Here we search 12 crystals that contain lead for an effective electron mass of 0.86 mₑ. The tolerance is 0.02 mₑ. We calculate one candidate after the other with rVV10 in the unnamed plane-wave code.

The table below lists the band gap for every candidate, taken from earlier calculations.

```
candidate          band gap (eV)
ScPbPI2 (P-6m2)             0.59
ZnPbO2 (Pmma)               0.69
ZnPbSe2 (P6_3mc)            0.56
PbO (P6_3mc)                1.53
Sr3PbO4 (I4mm)              2.24
SrPb3O4 (I4mm)              1.64
HfPtPbO4 (I4mm)             0.64
ZnPbTe2 (P3m1)              0.33
Ge2SnPbSe3S (Cm)            0.73
Pb3TeO6 (Cmcm)              0.81
Ge2Pb2TeSe2S (Pm)           0.43
ScPbAsBr2 (P-6m2)           0.79
```

To choose, we use what earlier results show for crystals that contain lead. Those with a larger band gap mostly have a larger effective electron mass as well. We start with ZnPbO2. The result is 0.41 mₑ. We are below the target. So we look for a larger band gap. SrPb3O4, at 1.64 eV, gives 0.46 mₑ. Too low. The next candidate should have a larger band gap. We choose Sr3PbO4, whose band gap is 2.24 eV, and get 0.84 mₑ. The search is over after three runs: this crystal is the one we were looking for.